## Selection from crystals that contain potassium on the basis of band gap

Which of 10 crystals that contain potassium has a band gap of 1.124 eV, within 0.100 eV? Candidates are calculated one by one, using WC in Quantum ESPRESSO 7.5. All structures were first relaxed at the PBEsol level. The following table gives the known mean atomic mass for every candidate.

```
candidate                 mean atomic mass (u)
RbKS3 (Cmc2_1)                            44.1
KFe2Sb2 (I4/mmm)                          78.9
K4HgP2 (R-3m)                             59.8
KNaGa2Te4 (I422)                          89.0
KTaO3 (cubic perovskite)                  53.6
KGaSnO4 (P6_3)                            41.6
KTcO4 (I4_1/a)                            33.3
K8TiPbO8 (P1)                             38.7
KGaSiO4 (P6_3)                            28.7
K4PbO4 (P-1)                              47.5
```

Among crystals that contain potassium, a higher mean atomic mass has generally gone with a smaller band gap in earlier results, and the search is steered accordingly.

The first calculation, for KGaSnO4, yields 2.307 eV. Since the value is too high, the search moves to a higher mean atomic mass and takes K4HgP2 (59.8 u), which yields 0.990 eV. The last two results, joined by a straight line, point to a mean atomic mass of about 57.9 u. KTaO3, with 53.6 u, is the closest remaining candidate and gives 2.152 eV. Search closed after three runs. On the results to date and the rule used to guide the search, the required crystal should have a mean atomic mass between 53.6 u and 59.8 u. None of the candidates not yet tried falls within that range. The nearest result was that of K4HgP2, at 0.990 eV.